I looked for the pressure that brings the mean nearest-neighbour distance of BN (wurtzite) to 1.548 Å, within 0.001 Å, using r2SCAN+D3(BJ) in GPAW. Runs are limited to 0, 3, 6 and 9 GPa, and no other settings are available.

I started at 9 GPa and got 1.545 Å. The current value is too low, and pressure usually brings the atoms closer together. That makes 3 GPa the sensible next step. It gave 1.553 Å. Going by a straight line through the previous two points, the target should be near 6.7 GPa. At 6 GPa, the nearest setting on offer, the result is 1.549 Å. This one is inside the tolerance, which ends the search.